This section determines, by PBE+D4 calculations in CP2K 2026.2, the share of Se replaced by S that brings the density of Zn2TeSe (P-4m2) to 5.411 g/cm³ within 0.020 g/cm³. The set of permitted settings is restricted to 0, 25, 50, 75 and 100 %.

The search begins at 75 %, where the value obtained is 5.161 g/cm³. Since the result lies below the target and one run fixes no direction, a further run is made at 50 %. It yields 5.264 g/cm³. A straight line through the two most recent runs puts the target at roughly 14 %. The next run uses 25 %, the closest possible setting, and yields 5.357 g/cm³. Assuming a straight line through the last two results, the target lies near 10 %. The run is made at the closest available setting, 0 %, and gives 5.443 g/cm³. The search ends without a setting within the tolerance. The neighbouring settings 0 % and 25 % give results on either side of 5.411 g/cm³. The nearest result is that of 0 %, 5.443 g/cm³. A straight line between the two results gives the target at approximately 9 %.